Calculations with PBEsol in GPAW were used to find the biaxial strain in its plane at which VSbN2Cl2 (single layer) has a film height of 6.250 Å, within 0.010 Å. Only the settings -1.6, -0.8, 0, +0.8 and +1.6 % can be computed.

A first calculation at +0.8 % yielded 6.141 Å. The value was too low, but one run cannot show the direction. We therefore ran a second calculation at +1.6 % and obtained 6.088 Å. From the last two runs, a linear estimate puts the target at about −0.85 %. The run at the nearest setting, −0.8 %, yielded 6.256 Å. This lies within the tolerance of the target value. No further runs are needed.